In this part we want to find which of 11 crystals that contain tantalum has a density of states near the Fermi level of 0.853 states/eV per atom, within 0.020 states/eV per atom. The density of states near the Fermi level is calculated for one candidate at a time with HSE06 in the unnamed code.

We start from the mean nearest-neighbour distances of the candidates, which were calculated before:

```
candidate	mean nearest-neighbour distance (Å)
Y2TaAs3O (Immm)	2.46
TaPd3Rh5 (Imm2)	2.68
TaMo3N4 (P-3m1)	2.15
Ta3W (Fm-3m)	2.83
HfTa3Si2 (Fmm2)	2.62
Ta6CN2 (P-31m)	2.16
TaSi2 (Fddd)	2.53
Ta2Al3Co (R-3m)	2.59
Ta3Mo2 (R-3m)	2.74
TaSi2 (Cmcm)	2.52
Ta6RhIr (Pm-3)	2.64
```

Among crystals that contain tantalum, earlier results show that a higher density of states near the Fermi level is mostly found where the mean nearest-neighbour distance is larger. This guided our choice.

First we calculated Ta6RhIr: 0.281 states/eV per atom. This is too low, so next we tried a crystal with a larger mean nearest-neighbour distance: Ta3W, whose mean nearest-neighbour distance is 2.83 Å. It gives 0.863 states/eV per atom. That is close enough, so this is the one.